The strain normal to the plane of AlInP2 (P-4m2) is to reach −1.18 %, within 0.10 %, by choice of the biaxial strain in the (001) plane. Runs use GFN1-xTB in tblite. The available settings are limited to -1, -0.5, +0.5 and +1 %.

The search starts at −1 %, with a result of 1.23 %. The current value is too high. It is known that a crystal that is stretched in a plane usually gets thinner across it. The next setting is therefore −0.5 %, giving 0.62 %.

Taking the last two runs as a straight line, the target falls at about +0.98 %. The closest setting available, +1 %, yields −1.25 %. The result is within the tolerance, and the search stops.

The following table collects the runs in the sequence in which they were performed.

| strain (%) | normal strain (%) |
|---|---|
| −1 | 1.23 |
| −0.5 | 0.62 |
| 1 | −1.25 |